The task is to pick out, from 10 single layers, one with an ionisation energy of 5.529 eV within 0.090 eV. The candidates are calculated singly with PBEsol in VASP. Earlier calculations already give the band gap of each candidate, listed below.

```
candidate   band gap (eV)
CrSnTe3              0.15
ZnHgBr4              1.97
Pt3SnSe8             0.97
KBiCl4               2.69
MgHgBr4              2.08
In2PBr               0.18
GeSnC2               1.75
BiSb3Te4S2           0.71
TlI                  2.51
LiSbTeSe             0.25
```

In earlier results for single layers, those with a larger band gap have tended to show a higher ionisation energy, and we use that to choose the next candidate.

1. First up is ZnHgBr4, with an ionisation energy of 6.729 eV.
2. To bring the value down to the target, we chose a crystal with a smaller band gap, namely BiSb3Te4S2 at 0.71 eV. The result is 5.059 eV.
3. From the last two points, a straight line suggests a band gap of about 1.06 eV. We picked Pt3SnSe8, the closest remaining candidate at 0.97 eV, and got 5.535 eV.

This crystal meets the target of 5.529 eV, which completes the search.